We want the biaxial strain in the (001) plane that brings the volume per atom of SiO2 (rutile) to 7.96 Å³, to within 0.01 Å³. Calculations with PBEsol in VASP are used to find it. In this workflow the setting can take the values -0.75, 0, +0.75 and +1.5 % and nothing in between.

The first run, at +1.5 %, gives 8.04 Å³.

The current value is too high. Since stretching a crystal usually gives it more volume, the next setting has to lie on the side that corrects this, which is +0.75 %. It gives 7.96 Å³.

With that, the target is reached within the tolerance and the workflow stops.